### Biaxial strain in the (0001) plane as a means to set the volume per atom of TaP (WC type)

The question is at which biaxial strain in the (0001) plane the volume per atom of TaP (WC type) reaches 16.06 Å³, within 0.04 Å³. Calculations with r2SCAN in VASP answer it. Runs are available only at -1.2, 0, +1.2 and +2.4 %.

The first setting is 0 %. It gives 15.80 Å³. The next run uses +1.2 % and gives 16.06 Å³. This choice follows from the last result, which was too low, and from the fact that stretching a crystal usually gives it more volume. This meets the target of 16.06 Å³ within the tolerance. The search is complete.